# Searching crystals of space group I-4m2 for a target basal-plane lattice thermal conductivity at 300 K

Which of 10 crystals of space group I-4m2 has a basal-plane lattice thermal conductivity at 300 K of 21.5 W/(m K), within 1.0 W/(m K)? We answer this one candidate at a time. Each calculation uses PBEsol in VASP 6.6.1.

We already know the mean atomic mass of every candidate. The table lists these values.

```
candidate,mean atomic mass (u)
Ga3SbP2,65.48
Zn2CdTe3,104.33
Al2GaP3,36.10
B3SbP2,36.02
In3SbP2,88.03
Zn3Hg2SeS4,80.45
Ga3P2N,47.52
GaIn2AsP2,72.71
Al3SbP2,44.11
AlGa2In2Sb5,100.49
```

We limit the rule to crystals of space group I-4m2. For these, earlier results show that a higher mean atomic mass mostly means a lower basal-plane lattice thermal conductivity at 300 K. The next candidate is chosen accordingly.

AlGa2In2Sb5 is calculated first. Its basal-plane lattice thermal conductivity at 300 K is 12.4 W/(m K). The value falls short of the target. We pick a lower mean atomic mass. Zn3Hg2SeS4 has 80.45 u and yields 1.6 W/(m K). This result of Zn3Hg2SeS4 runs against the guide. So the mean atomic mass is not the only thing that counts. We go on with the search. Since the value is too low, a crystal with a lower mean atomic mass is chosen next. This is GaIn2AsP2, with 72.71 u, and it gives 21.4 W/(m K). This crystal is the one we were looking for. The search ends.